**Screening of crystals that contain tantalum for a specified density of states near the Fermi level**

The aim was to find, among 15 crystals that contain tantalum, a crystal whose density of states near the Fermi level equals 0.280 states/eV per atom to within 0.020 states/eV per atom. Each candidate was calculated in turn using HSE06 in the unnamed plane-wave code.

The following table gives the known mean atomic mass of each candidate.

| candidate | structure | mean atomic mass (u) |
|---|---|---|
| ZrTaSi | Fmmm | 100.1 |
| Ba2TiTaO6 | Fm-3m | 59.9 |
| TaPd3Rh5 | Imm2 | 112.8 |
| Ta2VC3 | P-3m1 | 74.8 |
| TaWN2 | P3m1 | 98.2 |
| Ta4W5 | P-3m1 | 182.6 |
| TaMo2N3 | R32 | 69.1 |
| Ti2TaC3 | Immm | 52.1 |
| HfTa2NbN4 | Pmm2 | 86.2 |
| Ta3MoN4 | P-6m2 | 86.9 |
| KBaTa2O6 | Fm-3m | 63.4 |
| TaNbGe | I4/mmm | 115.5 |
| Ta2Nb2CN | P3m1 | 95.6 |
| TaNb3B4 | Pm-3m | 62.9 |
| Ti2TaGe6 | C222 | 79.2 |

Earlier data for crystals that contain tantalum suggest that the mean atomic mass and the density of states near the Fermi level vary together: where the mean atomic mass is higher, the density of states near the Fermi level is mostly higher as well. The choice of candidates followed this pattern.

TaPd3Rh5 was calculated first, with a density of states near the Fermi level of 0.720 states/eV per atom. The result lies above the target. The next candidate, Ti2TaC3, has a lower mean atomic mass (52.1 u) and gave 0.202 states/eV per atom. A straight line through the last two results places the target at a mean atomic mass of about 61.2 u. Of the remaining candidates, Ba2TiTaO6 (59.9 u) comes closest, and it gave 0.193 states/eV per atom. The calculation for Ba2TiTaO6 moved the result in the wrong direction, showing that other factors besides the mean atomic mass play a part. The search went on. With the result below the target, the search moved to Ta2VC3, whose mean atomic mass is higher at 74.8 u, and obtained 0.289 states/eV per atom. This crystal thus satisfies the target of 0.280 states/eV per atom and concludes the search.